### The strain along [1-100] under uniaxial stress at which Zn5Se2S3 (R3m) reaches the wanted mean nearest-neighbour distance

Our aim was to tune the strain along [1-100] under uniaxial stress until the mean nearest-neighbour distance of Zn5Se2S3 (R3m) came within 0.0005 Å of 2.3312 Å. All runs were done in VASP 6.6.1 with LDA. The runs were limited to -2.4, -1.2, 0, +1.2 and +2.4 %, so no other settings were available to us.

The first run, at 0 %, gives 2.3272 Å. Since stretching a crystal usually moves its atoms apart and our value was too low, it made sense to try +1.2 % next. That run gave 2.3292 Å.

A straight line through the last two runs reaches the target at about +2.4 %. The nearest setting we can use is +2.4 %, and it gives 2.3312 Å. We stopped here, since this result is within the tolerance. In total the search took three runs.